## The isotopically pure lattice thermal conductivity at 300 K of BP (wurtzite) as the biaxial strain in the (0001) plane is varied

In this exercise we ask at which biaxial strain in the (0001) plane the isotopically pure lattice thermal conductivity at 300 K of BP (wurtzite) reaches 445.28 W/(m K), within 9.00 W/(m K). We answer the question with PET-OMAD-S calculations in UPET. For this task, the runs have been set up at -1, 0, +1 and +2 % and at no other settings.

At 0 %, where we start, the calculation gives 471.12 W/(m K). Because the result is too high and a single run says nothing about the direction, we add a run at +2 %. The result is 375.37 W/(m K). A straight line through the last two runs reaches the target at about +0.5 %. The nearest available setting is +1 %, and it gives 425.70 W/(m K). Although the target of 445.28 W/(m K) lies between the results for 0 % and +1 %, which are neighbours among the available settings, neither result is close enough to count. The best we can report is +1 %, giving 425.70 W/(m K). Interpolating linearly between the two results suggests that the target would be reached at about +0.6 %.